This section searches 10 crystals that contain cadmium for one with a band gap of 1.490 eV within 0.050 eV. Each candidate's band gap is calculated in turn with LDA, using Quantum ESPRESSO 7.5. Note on method: the structures were relaxed with PBE ahead of, and independently of, the calculations reported here. The search is guided by the mean atomic mass, which is already known for all candidates:

```
candidate     structure  mean atomic mass (u)
ZnCdSeS            Pmm2                  72.2
ZnBeCdS3           P3m1                  47.2
Cd2SeS            P-4m2                  84.0
Sc4CdAs4S           R3m                  62.4
TlCdAg2            Pmm2                 133.1
CdHgSeS          P222_1                 106.0
Cd2TeS             P3m1                  96.1
Cd2Hg2TeSe2S       Cmm2                 118.0
CdHgSeS             R3m                 106.0
Cd2SeS             P3m1                  84.0
```

The choice is guided by earlier results for crystals that contain cadmium, in which a higher mean atomic mass usually accompanies a smaller band gap.

The first candidate is CdHgSeS (R3m), whose band gap comes out at 0.000 eV.

Since the result is below the target, ZnBeCdS3 is chosen next for its lower mean atomic mass of 47.2 u. Its result is 1.497 eV.

The result is within tolerance of the target, which identifies this as the crystal sought.